Among 10 crystals that contain arsenic, the target is a density of 7.12 g/cm³ to within 0.10 g/cm³. Calculations use PBE in CP2K 2026.2 and treat one candidate at a time. Already available is the mean atomic mass of every candidate, as shown below.

```
candidate	mean atomic mass (u)
HfAs (rock salt)	126.71
B4AsP2N (Amm2)	24.26
Al5As4P (R3m)	46.56
Ga4In6SbAs3P6 (Pm)	75.01
Al4Tl4SbAs3P4 (P3m1)	87.24
Al3SbAs2 (Imm2)	58.76
GaIn4As2P3 (R3m)	77.18
Al2B3As5 (C2)	46.10
Nb2AsP (Imm2)	72.93
Ga2In2AsN3 (Pm)	60.75
```

Within crystals that contain arsenic, earlier results link a higher mean atomic mass to a higher density in most cases. Candidates are chosen with this in mind.

The search begins with B4AsP2N, which gives 3.71 g/cm³. To bring the value up, Nb2AsP is chosen for its higher mean atomic mass of 72.93 u. It yields 7.16 g/cm³. This value matches the target of 7.12 g/cm³ within the tolerance, so the search ends with this crystal.